### Matching a wanted shear modulus within crystals of two elements

We want a crystal with a shear modulus of 48.8 GPa, give or take 4.0 GPa, from a set of 11 crystals of two elements. Each candidate gets its own PET-OMat-S calculation in UPET. From earlier calculations, we already know the volume per atom of every candidate. The table lists them.

```
candidate           volume per atom (Å³)
Cu5W (P6_322)                       12.7
NaIn3 (Fm-3m)                       26.8
SiGe (I2_12_12_1)                   21.9
Fe3Co5 (Pmm2)                       10.0
NbW4 (I4/mmm)                       16.5
TiCo3 (Cu3Au type)                  11.4
CoPt (NiAs type)                    13.6
CrCo2 (I4/mmm)                      10.7
Cu3Bi (Pmmn)                        16.4
SnBi (rock salt)                    32.1
HfV2 (cubic Laves)                  16.3
```

Earlier results for crystals of two elements show that those with a larger volume per atom mostly have a lower shear modulus. We use this to choose the next candidate. First up is NaIn3, with a shear modulus of 4.2 GPa. Since the result is too low, we turn to SiGe, which has a smaller volume per atom (21.9 Å³). It gives 52.4 GPa. That matches 48.8 GPa within the tolerance, so this is our crystal.